## A target Young's modulus among crystals that contain tin

This part records a search among 14 crystals that contain tin for a Young's modulus of 174.0 GPa, within 8.0 GPa. Each candidate was calculated on its own with MACE-MPA-0 in MACE. Earlier calculations give the volume per atom for all candidates. I list them below.

```
candidate           volume per atom (Å³)
Co3Ag3Sn2 (Pmm2)                  16.247
Nb6InSn (Pm-3)                    19.034
Cu4SiSnO8 (I-4)                   12.498
Zr2Sn3O10 (Cmmm)                  12.941
GaAu2Sn2Sb (P-4m2)                24.970
HfSiGeSnO8 (Cmm2)                 10.628
Hf2Sn2SeS7 (P1)                   21.058
NiSnSe (P2_13)                    18.904
SnSiO4 (P-3m1)                    22.270
Zn4Si2GeSnO12 (R3)                10.263
GeSnS2O2 (Cmmm)                   16.275
Ge3Sn4Pb3 (Imm2)                  33.592
MgSnPbS3 (P3m1)                   23.371
Mg2ZrSnO6 (P4/mmm)                13.623
```

Among crystals that contain tin, the earlier calculations mostly pair a larger volume per atom with a lower Young's modulus. I applied this rule only to crystals that contain tin when choosing the next candidate. The first candidate was Co3Ag3Sn2. Its Young's modulus came out as 83.0 GPa. To bring the value up, I turned to a crystal with a smaller volume per atom. That was HfSiGeSnO8, at 10.628 Å³, which gave 295.3 GPa. A linear estimate from the last two results points to a volume per atom of about 13.838 Å³. Among those left, Mg2ZrSnO6 with 13.623 Å³ comes closest, and its result was 170.7 GPa. With this result within the tolerance, the search is over after three runs, and this is the crystal I was after.